### Screening crystals that contain boron for a set value of static permittivity

The search concerns 10 crystals that contain boron. The aim is to find one with a static permittivity of 6.59 ± 0.40, calculating the candidates one at a time with r2SCAN in the unnamed code. The band gap of each candidate is known from earlier calculations and is listed below.

```
candidate	band gap (eV)
LiPbBO4 (I-4)	1.8
LiGeBO4 (I-4)	5.5
BSb (zinc blende)	0.9
SiBPN4 (R3)	4.8
AgBF4 (Cmcm)	3.7
BSbO4 (I4_1/amd)	2.4
MgSnB2O6 (R-3)	4.7
CaLiMg3B3N6 (R-3m)	2.8
Al2GaB5N8 (Pm)	4.7
Ca3LiMgB3N6 (R-3m)	2.6
```

Earlier results for crystals that contain boron show that those with a larger band gap mostly have a lower static permittivity. This guides the choice. The first candidate is CaLiMg3B3N6. Its static permittivity comes out as 39.66. A value above the target calls for a larger band gap. The choice is LiGeBO4, whose band gap is 5.5 eV, and its result is 6.29. The result matches the target of 6.59 within the tolerance. This crystal is the one looked for.